## Locating the biaxial strain in the (0001) plane that yields a desired maximum zone-centre phonon frequency without LO shift for Bi2Se3 (R-3m)

Using VASP with PBE+D3(BJ), we search for the biaxial strain in the (0001) plane that brings the maximum zone-centre phonon frequency without LO shift of Bi2Se3 (R-3m) to 173.1 cm⁻¹ within 0.4 cm⁻¹. Only the settings -0.8, 0, +0.8 and +1.6 % are admissible for the calculations.

Starting from 0 %, the calculation gives 178.5 cm⁻¹. This is too high, and one run does not show which direction lowers it. A second run at -0.8 % gives 181.3 cm⁻¹. A linear estimate from the last two points places the target near +1.54 %. We run the closest setting, +1.6 %, and obtain 172.9 cm⁻¹. This value falls inside the tolerance, which concludes the search.